The question is which strain along [100] under uniaxial stress gives Al2GaInN4 (Pm) a maximum zone-centre phonon frequency without LO shift of 715 cm⁻¹, within a tolerance of 1 cm⁻¹. Each step is a calculation with PBEsol, carried out in VASP. Runs are available at -0.75, 0, +0.75 and +1.5 % and at no other settings.

Starting at 0 %, the calculation returns 721 cm⁻¹. The result lies above the target. To find out which way to go, a second run is made at +1.5 %, and it gives 708 cm⁻¹. On a linear estimate, the target lies at about +0.69 %. The nearest setting that can be used is +0.75 %, and it gives 715 cm⁻¹. That is within the tolerance, so the search ends there, after three runs.